### On the choice of biaxial strain in the (0001) plane that gives LaCl3 (P6_3/m) a desired density

The question here is at which biaxial strain in the (0001) plane the density of LaCl3 (P6_3/m) reaches 4.03 g/cm³, within 0.01 g/cm³, and calculations with PBEsol in VASP 6.6.1 are used to answer it. The calculations, however, can be carried out only at the settings -2.4, -1.6, -0.8 and 0 %, and the answer must therefore be sought among these values.

At 0 %, the starting point, the result is 3.95 g/cm³.

It is known that stretching a crystal usually lowers its density. With the current value too low, this fixes the side on which the search must continue, and the run with -0.8 % returned 3.99 g/cm³.

Taking the last two results as lying on a straight line gives an estimate of about -1.60 % for the target. The closest setting available is -1.6 %, where the calculation gives 4.03 g/cm³.

The value is within the tolerance, so the search stops at this point.